We want to find the biaxial strain in the (001) plane at which KNbO3 (cubic perovskite) has a density of 4.491 g/cm³, give or take 0.010 g/cm³. To find it, we run PBE calculations in SIESTA 5.4.2. The available settings are limited to 0, +1, +2 and +3 %.

Starting at 0 %, the result is 4.559 g/cm³. Our current value is too high, and stretching a crystal usually lowers its density. The search therefore moves to +1 %, which gives 4.485 g/cm³. The result is close enough to the target, so we are done after two runs. By interpolation between the runs, the setting for exactly 4.491 g/cm³ is close to +0.92 %.